The search runs over 12 films that contain calcium. The target ionisation energy is 4.24 eV, within 0.20 eV. One candidate at a time gets an HSE06@PBE calculation in GPAW. The structures were relaxed beforehand. That was done with PBE.

Here is the band gap of each candidate. We know these from earlier calculations.

| candidate | crystal structure | film | band gap (eV) |
|---|---|---|---|
| CaGaGeH(11-20) | P3m1 | 10.4 Å | 0.9 |
| SrCaGe(001) | Pnma | 18.4 Å | 0.4 |
| CaCd2As2(11-20) | P-3m1 | 6.7 Å | 0.7 |
| SrCa2F6(110) | Immm | 9.8 Å | 8.5 |
| Ca3BN3(110) | P4/mmm | 5.1 Å | 1.9 |
| CaH2(100) | Pnma | 14.8 Å | 4.3 |
| CaMgH4(001) | P2_1/m | 12.0 Å | 3.9 |
| CaLiAs(10-10) | P-62m | 6.2 Å | 1.1 |
| CaBe2CS(11-20) | P3m1 | 6.9 Å | 2.7 |
| Ca4AsPI2(010) | C2/m | 6.5 Å | 1.4 |
| Ca4LiGaAs4(010) | Cm | 4.2 Å | 1.7 |
| CaSeO3(110) | Pnma | 5.2 Å | 6.0 |

Earlier results for films that contain calcium show a trend. Those with a larger band gap mostly have a higher ionisation energy. We use this to guide the choice.

Take Ca4LiGaAs4(010) first. It gives 4.87 eV.

The value is above the target. Next comes a crystal with a smaller band gap: CaGaGeH(11-20), at 0.9 eV. Its result is 4.29 eV.

That result falls inside the tolerance. The search ends here with this crystal, after two runs.